Among 14 crystals of four elements, one is to be found whose maximum zone-centre phonon frequency without LO shift equals 637 cm⁻¹ within a tolerance of 20 cm⁻¹. The candidates are calculated one after another, with PET-MAD-S 1.6 in UPET. The bulk modulus of each candidate is known from earlier calculations and is listed in the table below.

| candidate | structure | bulk modulus (GPa) |
|---|---|---|
| Sr6GeSN2 | P4/mmm | 49 |
| Cs2AgBiSb2 | P-4m2 | 18 |
| ScVSbP | P6_3mc | 101 |
| Ti4AlSbC2 | P-6m2 | 138 |
| Zn3Cd3Te4Se2 | P3m1 | 44 |
| ZnCdHgSe3 | P3m1 | 51 |
| YSc4AlN6 | P2/m | 191 |
| ZrHf2NbN4 | P-6m2 | 231 |
| In4B4As3P5 | Pmm2 | 93 |
| TiTaNbC3 | P3m1 | 237 |
| HfTaAlC | P-3m1 | 151 |
| BaAlS2F | P4/mmm | 82 |
| VMoSi3Ge | Amm2 | 177 |
| Sc3Al2InN6 | P3m1 | 160 |

Earlier results for crystals of four elements show a tendency for a higher bulk modulus to go with a higher maximum zone-centre phonon frequency without LO shift, and this tendency guides the search.

For ZrHf2NbN4, taken first, the maximum zone-centre phonon frequency without LO shift comes out as 660 cm⁻¹. This is too high, so a crystal with a lower bulk modulus is taken next: YSc4AlN6, whose bulk modulus is 191 GPa. It gives 701 cm⁻¹. The outcome for YSc4AlN6 moves away from the target, so the bulk modulus is seen to be an imperfect guide. The search is continued with the remaining candidates. As the result is too high, Sc3Al2InN6 is taken next, its bulk modulus of 160 GPa being lower. The calculation gives 780 cm⁻¹. For Sc3Al2InN6, the value departs from the target instead of approaching it, which shows that the bulk modulus is not the only factor. The search goes on. Since the result exceeds the target, the next candidate should have a lower bulk modulus. ScVSbP is chosen (101 GPa), and 390 cm⁻¹ is obtained. The linear estimate from the last two results is a bulk modulus of about 138 GPa. Since Ti4AlSbC2, at 138 GPa, is the closest candidate remaining, it is calculated next, giving 604 cm⁻¹. From a linear estimate based on the last two results, the target should be met at a bulk modulus near 144 GPa. The closest candidate left is HfTaAlC, with 151 GPa, for which 624 cm⁻¹ is obtained. This crystal is therefore the one sought, and the search is ended.